Search over thickness of a film with (010) faces for a target minimum direct gap of PbO2 (Pbcn)

For PbO2 (Pbcn), the thickness of a film with (010) faces is varied until the minimum direct gap is within 0.020 eV of 0.805 eV. All runs use r2SCAN in VASP. No runs are provided outside the set 5.9, 8.9, 11.9 and 14.8 Å.

Starting value: 0.644 eV at 8.9 Å. Below target, direction unknown. Next run at 5.9 Å: 0.805 eV. This is within the tolerance, and the search ends.